## Which of the crystals that contain antimony has the wanted density of states near the Fermi level

The task is to find a crystal with a density of states near the Fermi level of 0.46 states/eV per atom, within 0.01 states/eV per atom, among 11 crystals that contain antimony. Each candidate is calculated separately with PBE in CP2K. The mean atomic mass of every candidate is already known. The table lists it.

| candidate | structure | mean atomic mass (u) |
|---|---|---|
| B2SbN | P-4m2 | 39.35 |
| Al4SbP2N | Pmm2 | 38.21 |
| AlCu2Sb | Pmn2_1 | 68.96 |
| WMoSb2 | P-6m2 | 130.83 |
| SbSe | rock salt | 100.37 |
| LaPdBiSb | P4/nmm | 144.02 |
| Mn2NiCuSb2 | R3m | 79.27 |
| ZrGeSb | P4/nmm | 95.20 |
| Ga3Au3Sb2 | Pmm2 | 130.45 |
| YScSb4 | Amm2 | 103.48 |
| RbRu2SbO6 | P4/mmm | 50.54 |

Earlier results for crystals that contain antimony show that those with a higher mean atomic mass mostly have a higher density of states near the Fermi level. This trend guides the choice of the next candidate. Starting with SbSe, we obtain 0.73 states/eV per atom. The result exceeds the target. We therefore turn to B2SbN, whose mean atomic mass of 39.35 u is lower. Its value is 0.34 states/eV per atom. Through the two latest results we draw a straight line, which meets the target near a mean atomic mass of 58.13 u. We take RbRu2SbO6, with 50.54 u, and obtain 0.46 states/eV per atom. The result for RbRu2SbO6, 0.46 states/eV per atom, meets the target. In total, three runs were needed.